## Finding the biaxial strain in the (0001) plane at which CaTi2PbO6 (R3m) has a given density

Find the biaxial strain in the (0001) plane for which the density of CaTi2PbO6 (R3m) equals 6.361 g/cm³, within 0.010 g/cm³. The calculations use PBEsol and run in VASP 6.6.1. The runs can be done at -3, -2, -1 and 0 %. No other settings are possible.

We start at -1 %. The result is 6.199 g/cm³. The value so far is too low. We know that stretching a crystal usually lowers its density. So the next setting is -2 %, on the side this points to. It gives 6.278 g/cm³.

A straight line through the last two runs reaches the target at about -3.1 %. The nearest setting available is -3 %. It gives 6.355 g/cm³. That is within the tolerance, and no further run is needed.